The objective was a formation energy of -0.2086 eV/atom, within 0.0200 eV/atom, from one of 13 crystals of space group P1. Candidates were calculated one after another in UPET 0.3.1 with PET-OMAD-S+D3(BJ).

The mean atomic mass was known for each candidate in advance:

```
candidate       mean atomic mass (u)
Al2In4B2Sb3As5                 79.67
Zn6AlGa2BN8                    37.87
AlIn3As2P2                     72.90
AlGa7In4As6P6                  67.07
ZnCu2SnSe2S2                   66.66
Al3InAs2P2                     50.94
Mg5ZnAl4N8                     22.60
GaAg2BTe3Se                    94.76
Zn4SiGeSn2N8                   44.48
Al2In2SbAs2P                   73.27
Si3GeSe4S4                     50.08
AlGaInP3                       50.74
ZnCu2SnSe3S                    72.52
```

For crystals of space group P1, earlier results indicated that the formation energy was mostly higher where the mean atomic mass was higher. The search made use of this.

The first candidate was Al3InAs2P2, with a formation energy of -0.3508 eV/atom. Since the value fell short of the target, AlGa7In4As6P6 was chosen for its higher mean atomic mass of 67.07 u. The result was -0.2311 eV/atom. The last two results, joined by a straight line, indicated a mean atomic mass of roughly 70.10 u. The next candidate was ZnCu2SnSe3S (72.52 u), giving -0.3598 eV/atom. For ZnCu2SnSe3S, the value went the wrong way despite the mean atomic mass. Other factors evidently played a part, and the search went on. With the result too low, the search moved to a higher mean atomic mass: Al2In2SbAs2P (73.27 u), which gave -0.1845 eV/atom. The value was above the target. AlIn3As2P2 followed, with a lower mean atomic mass of 72.90 u, and yielded -0.2066 eV/atom. The result met the target of -0.2086 eV/atom within the tolerance, so this was the crystal being sought.